For CdCN2 (R-3m), the biaxial strain in the (0001) plane is varied until the density equals 4.780 g/cm³ within 0.007 g/cm³. All runs use PBEsol in VASP 6.6.1. Calculations are possible at -1, -0.5, 0, +0.5 and +1 % and at no other setting.

A first run at -1 % gives 4.895 g/cm³. So far the result is too high. It is known that stretching a crystal usually lowers its density. The next setting was therefore 0 %, which gave 4.827 g/cm³. A straight line through the two latest results meets the target at about +0.69 %. The setting +0.5 % is taken as nearest and gives 4.794 g/cm³. The last step went the right way, but not far enough. Further on, +1 % gives 4.761 g/cm³. A target of 4.780 g/cm³ falls between the results of the adjacent settings +0.5 % and +1 %. Both miss the tolerance. The best available is +0.5 %, at 4.794 g/cm³. The target is reached at about +0.71 % on a straight line between the two results.